# Adjusting the biaxial strain in the plane normal to [001] to set the energy above the undeformed crystal of ZnSnAs2 (chalcopyrite)

For ZnSnAs2 (chalcopyrite), the question is which biaxial strain in the plane normal to [001] brings the energy above the undeformed crystal to 8 meV/atom, within 1 meV/atom. Runs with PBEsol in the unnamed plane-wave code settle it. Calculations are available only at the following settings: -3, -2.25, -1.5 and -0.75 %.

Starting at -0.75 %, we find 1 meV/atom. It helps here to recall that the energy rises as the crystal is deformed further. The value obtained so far is too low, so the next run uses -1.5 %, on the side this indicates, and yields 3 meV/atom. The last step went the right way but not far enough, so the next run is made further on, at -3 %. It gives 13 meV/atom. Since the target falls between the results at -3 % and -1.5 %, we choose -2.25 %, which lies between them, and obtain 7 meV/atom. This is close enough to the target, and no further run is needed.